Target: a mean nearest-neighbour distance of 1.958 Å for GeSnO4 (Cmmm), within 0.001 Å. The setting to vary is the strain along [100] under uniaxial stress. All runs use PBE in VASP. Only -0.8, 0, +0.8 and +1.6 % can be used. Other settings are not available for runs.

The search starts at 0 %. The result is 1.952 Å. So far the result is too low. Since stretching a crystal usually moves its atoms apart, the search moves to +0.8 %. That run gives 1.958 Å. The result meets the target of 1.958 Å within the tolerance. The search stops after two runs.